Which of 9 films with (10-10) faces that contain palladium has a surface energy of 1.745 J/m², within 0.050 J/m²? The surface energy is calculated with MACE-MPA-0 in MACE 0.3.16, one candidate at a time.

Previous work has computed the mean nearest-neighbour distance for each candidate. The table collects these values.

| candidate | crystal structure | film | mean nearest-neighbour distance (Å) |
|---|---|---|---|
| Co2Pd(10-10) | CdI2 type | 9.1 Å | 2.440 |
| PdSb(10-10) | NiAs type | 7.2 Å | 2.704 |
| Ni2Pd(10-10) | CdI2 type | 4.6 Å | 2.415 |
| Pd2Te3(10-10) | R-3 | 8.1 Å | 2.636 |
| FePd(10-10) | R-3m | 4.7 Å | 2.508 |
| CuPd3Sn4(10-10) | P-3m1 | 7.1 Å | 2.673 |
| NiPd(10-10) | P-3m1 | 4.6 Å | 2.489 |
| MnPdGe(10-10) | P-62m | 10.1 Å | 2.576 |
| Pd6SiGe2(10-10) | P-62m | 11.6 Å | 2.505 |

Past calculations on films with (10-10) faces that contain palladium point to a trend. A larger mean nearest-neighbour distance mostly comes with a lower surface energy. This guides the choice of candidates.

1. The first calculation is for CuPd3Sn4(10-10). It yields 0.727 J/m².
2. The result falls short. We turn to a crystal with a smaller mean nearest-neighbour distance: NiPd(10-10), at 2.489 Å. Its result is 1.392 J/m².
3. This is below the target. A candidate with a smaller mean nearest-neighbour distance should help, and Ni2Pd(10-10) has one, at 2.415 Å. Its result is 1.766 J/m².

That result is close enough to the target of 1.745 J/m². The search ends with this crystal.